The mean nearest-neighbour distance of Zr2InS3 (P-3m1) should come to 2.6856 Å, within 0.0010 Å. Calculations in MACE 0.3.16 with MACE-MPA-0 show at which pressure this happens. Runs are possible only at 0, 0.5, 1 and 1.5 GPa.

The first run, at 0.5 GPa, gives 2.6961 Å.
With the value too high, the search turns to 1.5 GPa, because pressure usually brings the atoms closer together. The run gives 2.6819 Å.
The results at 0.5 GPa and 1.5 GPa bracket the target, so 1 GPa, between them, comes next and gives 2.6885 Å.
1 GPa and 1.5 GPa sit next to each other in the list of settings. Their results enclose 2.6856 Å, but each misses it by more than the tolerance. The search stops here with 1 GPa as the closest, at 2.6885 Å. A straight line between the two points crosses the target near 1.22 GPa.